For CoGe2 (rutile), the volume per atom depends on the biaxial strain in the (001) plane. The aim is to find the setting that gives 16.81 Å³ within a tolerance of 0.02 Å³, and r2SCAN calculations in GPAW are used for this. It is assumed that runs are possible at 0, +1, +2 and +3 % and at no other settings.

A starting value of 16.98 Å³ is obtained at +3 %. It is known that stretching a crystal usually gives it more volume. With the current value too high, the setting is therefore moved to +1 %, and 16.66 Å³ is obtained.

The linear estimate from the last two runs is about +1.9 %. Since +2 % is the nearest available setting, it is chosen, and it gives 16.82 Å³. This value is accepted, as it lies within the tolerance of the target.

In the table that follows, the runs are reproduced in the sequence in which they were carried out.

```
strain (%)  volume per atom (Å³)
3                          16.98
1                          16.66
2                          16.82
```